Among 12 crystals that contain nickel, we want one whose density is 8.326 g/cm³, within 0.200 g/cm³. The density comes from SevenNet-0 calculations in SevenNet, one crystal at a time. Each candidate has a known mean atomic mass. You find it in the following table.

\begin{tabular}{lrr}
\hline
candidate & structure & mean atomic mass (u) \\
\hline
Ni3C & R-3c & 47.02 \\
VNi4Si10 & R-3m & 37.77 \\
NiIrSiGe & P4mm & 87.91 \\
Fe5Ni2Pt3 & P4/mmm & 98.19 \\
FeNi3 & Cu3Au type & 57.98 \\
MnGaNiRh & Pmmm & 71.57 \\
Co2NiPd & Pmmm & 70.74 \\
Co3NiSiGe & P3m1 & 56.03 \\
Mg2Ni2Sn & P4/mbm & 56.94 \\
InCo2Ni & I4/mmm & 72.84 \\
TaNiSi & half-Heusler & 89.24 \\
KNaNiF4 & I4mm & 28.11 \\
\hline
\end{tabular}

This rule holds for crystals that contain nickel in earlier results: if the mean atomic mass is higher, the density is mostly higher too. It guides the search. First we calculate InCo2Ni. Its density is 9.127 g/cm³. Too high. We move to a lower mean atomic mass and choose Co2NiPd, whose mean atomic mass is 70.74 u. The result is 9.668 g/cm³. For Co2NiPd, the value went the wrong way. The rule of thumb does not hold here. The mean atomic mass is not the only factor. The search goes on. With the result above the target, the search moved to FeNi3, whose mean atomic mass is lower at 57.98 u, and obtained 8.721 g/cm³. A linear estimate from the last two results gives a mean atomic mass of about 52.66 u. Among the crystals left, Co3NiSiGe is nearest, at 56.03 u. It gives 8.366 g/cm³. This is the crystal we were looking for.